Which share of Ba replaced by Sr gives BaSnO2 (P2_1/c) a lattice parameter b of 10.71 Å, within 0.02 Å? Runs with SevenNet-l3i5+D3(BJ) in SevenNet settle it. The available settings are 0, 25, 50, 75 and 100 %, and no others can be run.

At 50 % the result is 10.88 Å. Too high. One point gives no direction, so the next run is at 25 %, with 10.90 Å. That step made things worse. At 75 %, on the opposite side, the result is 10.72 Å. The result lies within the tolerance, so no further run is needed.